Which of these 10 crystals of three elements has a band gap of 0.8 eV, to within 0.1 eV? We work through them one at a time with LDA in SIESTA. The atomic positions and cell shapes used here were obtained earlier with r2SCAN. For every candidate we already know the mean atomic mass. It is listed below.

| candidate | mean atomic mass (u) |
|---|---|
| Ba3Nb2O8 (R-3m) | 56 |
| Pd4SiGe3 (P2_1/m) | 84 |
| TaHO3 (R-3c) | 46 |
| TaRhO4 (I4_1md) | 58 |
| MgRh6P4 (P-6m2) | 70 |
| Nb6C5N (P-31m) | 53 |
| NbAlO4 (Cmc2_1) | 31 |
| Al3InO6 (Cm) | 29 |
| VCrB2 (Cm) | 31 |
| ZrHf7Si8 (Pmmm) | 98 |

Among crystals of three elements, a higher mean atomic mass mostly goes with a smaller band gap, according to earlier results. This tells us where to look first.

Our first calculation is for Ba3Nb2O8: 4.5 eV. That is too high, so next we take a crystal with a higher mean atomic mass: ZrHf7Si8, whose mean atomic mass is 98 u. It gives 0.0 eV. From the two latest results, a straight line gives a mean atomic mass of roughly 91 u. Among those left, Pd4SiGe3 is nearest with 84 u, and its result is 0.0 eV. Too low. The next candidate is MgRh6P4, with a lower mean atomic mass of 70 u, and it gives 0.0 eV. Since we fell short, we look for a lower mean atomic mass. TaRhO4, at 58 u, gives 0.7 eV. The result lies within the tolerance, so this crystal is the one we wanted.